We search for the thickness of a film with (11-20) faces at which the ionisation energy of GaInP2 (P3m1) equals 5.304 eV within 0.020 eV, using PBEsol in VASP. Runs can only be done at 4, 6, 8 and 10 Å. Nothing in between is available.

The first run, at 8 Å, gives 5.432 eV. With the value too high and no trend from one run, the next calculation at 6 Å gives 5.537 eV. Wrong direction: the next setting is 10 Å, on the opposite side, and it yields 5.301 eV. This meets the tolerance, which ends the search after three runs.

All runs from this section appear below in the order of calculation.

```
thickness (Å)  ionisation energy (eV)
8                               5.432
6                               5.537
10                              5.301
```